**Search over biaxial strain in the (100) plane for a target mean nearest-neighbour distance of YScIn2N4 (Cm)**

The task is to find the biaxial strain in the (100) plane at which the mean nearest-neighbour distance of YScIn2N4 (Cm) reaches 2.257 Å, within 0.001 Å. This is determined by calculations with LDA in CP2K. Only the settings -2, -1, 0, +1 and +2 % can be run.

Run 1 at 0 % gives 2.265 Å. Given that the present value is too high and that stretching a crystal usually moves its atoms apart, the appropriate next setting is -2 %. It gives 2.251 Å. The linear estimate is -1.1 %. The next run is therefore at -1 %, and it gives 2.258 Å. The deviation from the target is within the tolerance, which ends the search.